Search over biaxial strain in the (001) plane for a target density of BaTiO3 (Amm2)

The aim is a density of 6.10 g/cm³ for BaTiO3 (Amm2), within 0.01 g/cm³, and the biaxial strain in the (001) plane needed for it is determined by calculation (optB88-vdW, VASP). Runs are possible at -3, -2, -1 and 0 % and at no other settings.

A first run was made at 0 %, giving 5.84 g/cm³. With the value so far being too low, the search is moved towards -2 %, because stretching a crystal usually lowers its density. This run gives 6.02 g/cm³. A linear estimate from the last two runs places the target near -2.9 %. The closest available setting is -3 %, where 6.10 g/cm³ was obtained. This meets the target of 6.10 g/cm³: at -3 %, 6.10 g/cm³ was obtained, after three runs in all.

All runs described above are listed below in the order in which they were carried out.

\begin{tabular}{lr}
\hline
strain (\%) & density (g/cm³) \\
\hline
0 & 5.84 \\
-2 & 6.02 \\
-3 & 6.10 \\
\hline
\end{tabular}